**Finding a crystal with a target transverse speed of sound among crystals of space group Cc**

I looked for a crystal among 10 crystals of space group Cc whose transverse speed of sound is 2.22 km/s to within 0.05 km/s, computing one at a time with PET-OMat-S in UPET 0.3.1.

Here are the candidates with their volume per atom, taken from earlier calculations:

<table>
<tr><th>candidate</th><th>volume per atom (Å³)</th></tr>
<tr><td>Hf2SiN4</td><td>11.84</td></tr>
<tr><td>Ga2InAsP2</td><td>23.51</td></tr>
<tr><td>CdAg2SnTe3S</td><td>32.21</td></tr>
<tr><td>HfGe2N4</td><td>12.04</td></tr>
<tr><td>BeCd2Se3</td><td>24.90</td></tr>
<tr><td>AlAgSeS</td><td>23.35</td></tr>
<tr><td>MgZnTeSe</td><td>28.45</td></tr>
<tr><td>NbAlBi</td><td>22.16</td></tr>
<tr><td>ZnCdHgTe3</td><td>34.10</td></tr>
<tr><td>ScAlAsP</td><td>24.76</td></tr>
</table>

Earlier results for crystals of space group Cc show that a larger volume per atom mostly goes with a lower transverse speed of sound, which guides the choice here. Starting with AlAgSeS: 2.05 km/s. Fell short. Next, NbAlBi, whose volume per atom is smaller at 22.16 Å³, gives 2.20 km/s. It matches 2.22 km/s, which ends the search after two runs.